To find a crystal with a shear modulus of 160 GPa, within 6 GPa, candidates from a set of 11 crystals of four elements are calculated one by one. The calculations use PET-MAD-S 1.6 in UPET.

Earlier calculations give the volume per atom for every candidate, as shown in the following table.

| candidate | volume per atom (Å³) |
|---|---|
| ZrHf5CN5 (Cm) | 11.9 |
| Ta3NbAs3P (C2) | 17.0 |
| CsKCa2As2 (Pmmm) | 38.3 |
| RbPb2PBr2 (P-6m2) | 32.3 |
| HfSi3Ge2N8 (Cc) | 12.0 |
| ZnCdSn6Te8 (I4/mmm) | 30.9 |
| In6SbAsP4 (C2) | 27.5 |
| Ge2BiSb3Te8 (R3m) | 30.3 |
| HfTa2NbC4 (I4/mmm) | 11.4 |
| TiTa2CN2 (Amm2) | 11.4 |
| Sc2AgSnN4 (P-6m2) | 13.8 |

Among crystals of four elements, earlier results suggest that the shear modulus mostly falls as the volume per atom rises. The search uses this to choose the next candidate.

1. For the first candidate, ZrHf5CN5, the calculation gives 143 GPa.
2. That is below the target. The next candidate therefore has a smaller volume per atom: HfTa2NbC4, at 11.4 Å³, which gives 159 GPa.

This is the crystal that was looked for, found after two runs.